Target: a volume per atom of 11.024 Å³ (within 0.006 Å³) for Sc2GaN3 (I4/mmm). The strain along [001] under uniaxial stress is varied and each setting is calculated with PET-OMat-S in UPET 0.3.1. The entries for this crystal cover -3.6, -2.4, -1.2 and 0 % and no other settings.

The first run, at 0 %, gives 11.072 Å³.

The current result is too high, and stretching a crystal usually gives it more volume. The search therefore moves to -2.4 %. This gives 10.982 Å³.

By linear estimate from the last two runs, the target lies near -1.3 %. The run at -1.2 %, the closest setting available, gives 11.024 Å³.

This value is close enough to 11.024 Å³, so no further runs are needed. Total: three runs.

Below is a list of all runs, in the order in which they were made.

```
strain (%),volume per atom (Å³)
0,11.072
-2.4,10.982
-1.2,11.024
```